Problem: find a crystal among 10 crystals of three elements with a minimum direct gap of 4.8 eV, within 0.1 eV. Method: calculate the minimum direct gap with LDA in CP2K, candidate by candidate. The mean atomic mass of every candidate is already known and is listed below.

| candidate | mean atomic mass (u) |
|---|---|
| AgHF2 (R-3m) | 37 |
| Al3InO6 (R-3) | 29 |
| Al2SeS (P-6m2) | 41 |
| Al3As2P (I-4m2) | 44 |
| Mg4TeSe3 (P3m1) | 58 |
| ScGaO3 (C2/m) | 33 |
| CdCO3 (R-3c) | 34 |
| YAl4N5 (I4/m) | 27 |
| Al3BN4 (P3m1) | 18 |
| ZnGa2S4 (I-4) | 48 |

In crystals of three elements, as earlier results show, the minimum direct gap is mostly smaller where the mean atomic mass is higher. This points to which candidate to take. The first candidate is Al3InO6, with a minimum direct gap of 4.0 eV. To bring the value up, we pick a crystal whose mean atomic mass is lower: Al3BN4, at 18 u. The result is 4.8 eV. Its value matches the target of 4.8 eV within the tolerance, and the search stops after two runs.